**Biaxial strain in the (001) plane and the density of CaO (rock salt)**

Calculations with r2SCAN+D3(BJ)-ATM in the unnamed plane-wave code were run to find the biaxial strain in the (001) plane that brings the density of CaO (rock salt) to 3.36 g/cm³, within 0.01 g/cm³. Only the following settings are available for the runs: 0, +1, +2 and +3 %.

At 0 %, the first run gives 3.41 g/cm³. It is known that stretching a crystal usually lowers its density. As the current value is too high, the next setting is +2 %, and it gives 3.31 g/cm³. A straight line through the last two runs reaches the target at about +1.0 %. The nearest available setting is +1 %, which gives 3.36 g/cm³. Since the result falls within the tolerance of the target, the search ends.